Which biaxial strain in its plane brings the electron affinity of BiSbSe3 (single layer) to 5.19 eV, give or take 0.02 eV? Runs with PBE in Quantum ESPRESSO 7.5 settle it. The available runs cover 0, +1, +2 and +3 % and nothing in between.

A first run at 0 % returns 5.06 eV. The search began at one boundary of the settings, where the value proved too low. Moving to the only side left, it tries +2 % and finds 5.32 eV.

A linear estimate based on the last two runs lands at about +1.0 %, so the next run uses +1 %, the nearest available setting. It gives 5.19 eV. With the target reached within the tolerance, no further runs are needed. In total the search took three runs.